Using rigid-ion Morse in LAMMPS 22 Jul 2025, we search for the biaxial strain in the (0001) plane at which the volume per atom of MgZnO2 (R3m) equals 11.79 Å³ within 0.04 Å³. In this exercise, calculations are limited to -4.5, -3, -1.5 and 0 %.

The calculation at 0 % comes out at 11.88 Å³. So far the value is too high. Since stretching a crystal usually gives it more volume, the next run uses −3 %, which gives 11.46 Å³.

With the target bracketed by −3 % and 0 %, the next setting is −1.5 %. It gives 11.67 Å³. No setting reaches the target. The neighbouring settings −1.5 % and 0 % give results on either side of 11.79 Å³, but neither is within the tolerance. The closest is 0 %, with 11.88 Å³. A straight line between the two results reaches 11.79 Å³ at about −0.6 %.